Finding the pressure that gives ZrSnPb2O6 (Amm2) its wanted lattice parameter a

This search targets a lattice parameter a of 8.174 Å, within 0.007 Å, for ZrSnPb2O6 (Amm2). The variable is the pressure, and r2SCAN calculations in GPAW 26.7.0 supply each value. We restrict the runs to 0, 3, 6 and 9 GPa, and no intermediate settings are computed.

At 6 GPa, the first calculation yields 8.086 Å.
The value so far is too low. Since pressure usually shortens the lattice parameters, the search moves to 3 GPa, which gives 8.130 Å.
The linear estimate from the last two runs points to about 0.0 GPa. We run the nearest available setting, 0 GPa, and obtain 8.177 Å.
This is within the tolerance of the target value, so the search ends.